In this part I wanted to find out which of 9 crystals of four elements has a maximum zone-centre phonon frequency without LO shift of 404.1 cm⁻¹, within 20.0 cm⁻¹. I calculated the maximum zone-centre phonon frequency without LO shift for one candidate at a time with PET-MAD-S 1.6+D3(BJ) in UPET. For each candidate, the mean nearest-neighbour distance is known from earlier calculations, as shown in the following table.

| candidate | mean nearest-neighbour distance (Å) |
|---|---|
| ZnAl2P2I2 (Fmm2) | 2.394 |
| YSc2AlN4 (R3m) | 2.211 |
| MgCd4Te3Se2 (R3m) | 2.694 |
| YAl2GaN4 (Pmm2) | 2.027 |
| Ga4In4Se7S (Pm) | 2.504 |
| ScGaInN3 (P3m1) | 2.196 |
| Zn2Cd2SeS3 (R3m) | 2.422 |
| YScAlN3 (I4mm) | 2.049 |
| Ca2H2BrCl (P4mm) | 2.508 |

For crystals of four elements, earlier results suggest that the maximum zone-centre phonon frequency without LO shift is mostly lower when the mean nearest-neighbour distance is larger. I used this rule to pick candidates.

For Ga4In4Se7S, the first candidate, I got a maximum zone-centre phonon frequency without LO shift of 303.4 cm⁻¹. To bring the result up, I went to Zn2Cd2SeS3, which has a smaller mean nearest-neighbour distance (2.422 Å). Its result was 336.1 cm⁻¹. A straight line through the last two results puts the target at a mean nearest-neighbour distance of about 2.251 Å. Of the candidates left, YSc2AlN4 (2.211 Å) comes nearest, and it gave 711.6 cm⁻¹. From a linear estimate based on the last two results, the target should lie near a mean nearest-neighbour distance of 2.384 Å. The closest remaining candidate was ZnAl2P2I2, at 2.394 Å, which gave 462.5 cm⁻¹. In the end, the search gave no crystal in the range I needed. My results and the search rule placed the wanted mean nearest-neighbour distance between 2.394 Å and 2.422 Å, and none of the candidates still open to me has a value there. The nearest result I obtained belongs to ZnAl2P2I2, with 462.5 cm⁻¹.